Task: among 9 crystals that contain chlorine, find one whose band gap is 1.11 eV, within 0.10 eV. The band gap comes from PBEsol calculations in FLEUR, done one at a time. Before these calculations, the structures had been relaxed with r2SCAN.

The candidates and their known mean atomic masses are as follows.

| candidate | structure | mean atomic mass (u) |
|---|---|---|
| Cs2SnPbBr2Cl4 | I4/mmm | 89 |
| K2ICl | P4/mmm | 60 |
| Li6BrClO2 | P4/mmm | 19 |
| Rb3ScCl6 | Fm-3m | 51 |
| CaCl2 | Pbcn | 37 |
| Cs2AgBiCl6 | Fm-3m | 80 |
| Ba2PCl | R-3m | 85 |
| Na2SnCl6 | Fm-3m | 42 |
| LiAgCl2 | R-3m | 46 |

In crystals that contain chlorine, as earlier results show, the band gap mostly falls as the mean atomic mass rises: a higher mean atomic mass goes with a smaller band gap. This guides the search.

The search starts with LiAgCl2, which gives 2.36 eV. The value lies above the target, so the next candidate needs a higher mean atomic mass. K2ICl, with 60 u, gives 4.16 eV. The value for K2ICl moved the wrong way. The rule of thumb based on the mean atomic mass is only a guide, and the search continues. Since the value is too high, Cs2SnPbBr2Cl4 is chosen next for its higher mean atomic mass, 89 u. It gives 1.00 eV. A straight line through the last two results puts the target at a mean atomic mass of about 88 u. Of the remaining candidates, Ba2PCl comes nearest, with 85 u, and gives 1.14 eV. This crystal meets the target, which ends the search after four runs.